Which of 12 crystals of four elements had a mean nearest-neighbour distance of 2.07 Å, within 0.02 Å? The mean nearest-neighbour distance was calculated for one candidate at a time with MACE-MPA-0 in MACE 0.3.16. The mean atomic mass was already known for every candidate, as the table below lists.

```
candidate   structure  mean atomic mass (u)
GaInCdO4         Imma                 51.56
Hf3Nb2SiN6      P-3m1                 69.45
NaLaRu2O6        Amm2                 46.00
NiCu4PdSn2       Pmm2                 82.09
Na2MnSnTe4         Cm                 91.25
Mg3Si2GeP6       P31m                 32.30
Nd2HgSiO6      P4/mmm                 61.31
Hf2NbVO8         C222                 52.40
Cu3Bi2PS6       P-3m1                 69.33
AlInCO           P3m1                 42.45
TaPb2BiO6         R-3                 90.03
Ba2NbPbO6        Amm2                 67.08
```

The choice of candidates drew on a pattern seen earlier in crystals of four elements: where the mean atomic mass was higher, the mean nearest-neighbour distance was mostly larger as well.

First came Hf2NbVO8, and its mean nearest-neighbour distance turned out to be 2.03 Å. Since the value was below the target, Nd2HgSiO6 was tried next, with a higher mean atomic mass of 61.31 u. The result was 2.05 Å. This was the crystal in question, since its value lay within the tolerance of the target.